Aim: find the biaxial strain in the (10-10) plane at which BN (wurtzite) has a minimum direct gap of 8.14 eV, within 0.02 eV, using PW91 in VASP 6.6.1. The structures were relaxed beforehand with PBEsol, a different method. Settings are limited to 0, +0.5, +1 and +1.5 %.

First run at +1 %: 8.20 eV. Too high. One run gives no direction, so the second is at 0 %, giving 8.33 eV. The linear estimate from the last two runs is about +1.46 %, so the next run is at +1.5 %, the nearest setting: 8.10 eV. No setting meets the target 8.14 eV. The neighbouring settings +1 % and +1.5 % bracket it without either result falling within tolerance, and +1.5 % comes closest with 8.10 eV. Linear interpolation between them puts the target near +1.30 %.